# Finding the strain along [0001] under uniaxial stress that gives ZnHgS2 (P3m1) a chosen minimum direct gap

We want to know at which strain along [0001] under uniaxial stress the minimum direct gap of ZnHgS2 (P3m1) reaches 0.177 eV, within 0.006 eV. We answer this with PBEsol+U calculations in Quantum ESPRESSO. Before these calculations, all structures were relaxed with a different method, PBE. Runs are available at -1.6, -0.8, 0, +0.8 and +1.6 % and at no other settings.

The first run, at 0 %, gives 0.252 eV.
Since the result is above the target and one run gives no direction, we add a run at -1.6 %, which yields 0.310 eV.
From the last two results, a linear estimate places the target at roughly +2.07 %. The run at +1.6 %, the nearest available setting, yields 0.181 eV.
This is within the tolerance, so the search is complete.

Below is a summary of all runs described in this section, in the order in which they were carried out.

```
strain (%),minimum direct gap (eV)
0,0.252
-1.6,0.310
1.6,0.181
```